Finding the right biaxial strain in the (001) plane for a chosen mean nearest-neighbour distance in K2CuSb (Cmcm)

We look for the biaxial strain in the (001) plane that gives K2CuSb (Cmcm) a mean nearest-neighbour distance of 3.057 Å, within 0.004 Å. Each run is an r2SCAN calculation in VASP 6.6.1. Runs were possible at a fixed set of settings only. These were -2, -1, 0, +1 and +2 %.

The search begins at 0 %, with a result of 3.017 Å. It is known that stretching a crystal usually moves its atoms apart. With the value too low, the search turns to +1 %. The result there is 3.037 Å. A linear estimate puts the target at roughly +2.0 %. We try +2 %, the nearest setting, and get 3.056 Å. This is close enough to the target of 3.057 Å. The search stops after three runs.